The aim is to find the biaxial strain in the (001) plane at which the band gap of Al2GeSe (I-42d) comes to 1.440 eV, within 0.010 eV. Calculations with MS1 in VASP 6.6.1 are used for this. Calculations are possible at -2.4, -1.6, -0.8 and 0 % and at no other settings.

The initial run at 0 % gives a value of 1.652 eV. The first value, obtained at the extreme setting, exceeds the target. Only one side is left open, and the next run, with -1.6 %, gives 1.519 eV. A linear estimate through the two latest runs gives about -2.55 %. The run at the nearest setting, -2.4 %, yields 1.446 eV. This agrees with the target of 1.440 eV within the tolerance. The search stops.

The table below records each run in the order performed.

```
strain (%)  band gap (eV)
0                   1.652
-1.6                1.519
-2.4                1.446
```